**Selection of crystals with the cubic Laves structure by elastic constant C11**

This search looked among 11 crystals with the cubic Laves structure for one with an elastic constant C11 of 210.8 GPa, within 8.0 GPa. Candidates were calculated one after another using r2SCAN in the unnamed plane-wave code. For each candidate, the mean nearest-neighbour distance from earlier calculations is given here.

```
candidate  mean nearest-neighbour distance (Å)
ThNi2                                   2.7201
ZrZn2                                   2.7443
ThIr2                                   2.8696
V2W                                     2.6030
ThMg2                                   3.1973
ThCo2                                   2.6818
LaRh2                                   2.8607
MgAg2                                   2.8922
TiZn2                                   2.6457
YZn2                                    2.8678
NbZn2                                   2.6433
```

Among crystals with the cubic Laves structure, a larger mean nearest-neighbour distance mostly went with a lower elastic constant C11 in earlier results, and the search made use of this.

The search began with MgAg2, whose elastic constant C11 came out as 103.0 GPa.

To raise the value, a smaller mean nearest-neighbour distance was needed. ThCo2, with a mean nearest-neighbour distance of 2.6818 Å, came next and gave 194.8 GPa.

From the last two results, a straight line pointed to a mean nearest-neighbour distance of about 2.6451 Å. The remaining crystal closest to this was TiZn2, with 2.6457 Å. Its result was 219.9 GPa.

The search closed without a result. From the values obtained and the rule that guided the choice of candidates, the mean nearest-neighbour distance sought lay between 2.6457 Å and 2.6818 Å. Of the candidates still untried, none fell between these limits. Among the crystals computed, TiZn2 was closest, at 219.9 GPa.